For Y3AlGaIn3N8 (Cm), we look for the strain along [001] under uniaxial stress at which the density comes to 7.093 g/cm³ within 0.006 g/cm³. All runs use LDA and are done in VASP 6.6.1. Runs can be done at -1.2, 0, +1.2 and +2.4 %, but not at any setting in between or beyond.

At 0 %, the first result is 7.058 g/cm³. So far the value is too low. Since stretching a crystal usually lowers its density, the next setting to try is -1.2 %, which gives 7.094 g/cm³.

This result is close enough, so no further runs are needed. For exactly 7.093 g/cm³, interpolation between the runs gives a setting of about -1.17 %.